The aim is to find the biaxial strain in the plane normal to [001] at which Ge (diamond) has an energy above the undeformed crystal of 2.2 meV/atom to within 0.6 meV/atom. Each run is an r2SCAN calculation in the unnamed code. The accessible settings are limited to +0.5, +1, +1.5, +2, +2.5 and +3 %.

The search begins at +1.5 %, with a result of 4.3 meV/atom. The current value is too high. It is known that the energy rises as the crystal is deformed further. Accordingly, +0.5 % comes next and yields 0.5 meV/atom. Between +0.5 % and +1.5 % the value crosses the target, so +1 % is chosen next. It gives 1.9 meV/atom. With the result this close to 2.2 meV/atom, within the tolerance, no further runs are needed. The search took three runs.